On the pressure at which CdHgTeSe (R3m) attains a set volume per atom

Sought: the pressure at which the volume per atom of CdHgTeSe (R3m) reaches 32.1 Å³, within 0.1 Å³. This is answered by calculations with RPBE in GPAW. Runs can be performed at the following settings only: 0, 1, 2 and 3 GPa.

The first run is made at 0 GPa. Result: 34.6 Å³. So far the result is too high. It is known that pressure lowers the volume per atom. The next setting was therefore 1 GPa, which gave 33.7 Å³.

A linear estimate from the last two runs puts the target near 2.8 GPa. The closest setting available is 3 GPa, which gives 32.1 Å³. The target is reached within the tolerance, and the search is stopped.